# Share of Se replaced by S as a means of setting the band gap of CsYHgSe3 (Cmcm)

For CsYHgSe3 (Cmcm), we seek the share of Se replaced by S that yields a band gap of 1.91 eV to within 0.03 eV, by means of MS2 calculations in GPAW 26.7.0. The geometries used here were obtained from earlier relaxations with r2SCAN. The search is restricted to the discrete settings 0, 16.7, 50, 83.3 and 100 %.

The first calculation, at 50 %, gives 2.02 eV. The value is too high. Since one run alone does not show which way to proceed, a further run is made at 0 %, which yields 1.83 eV. A linear estimate based on the last two runs places the target near 21 %. The closest setting available is 16.7 %, which yields 1.92 eV. Agreement with 1.91 eV is thus achieved within the tolerance, concluding the search after three runs.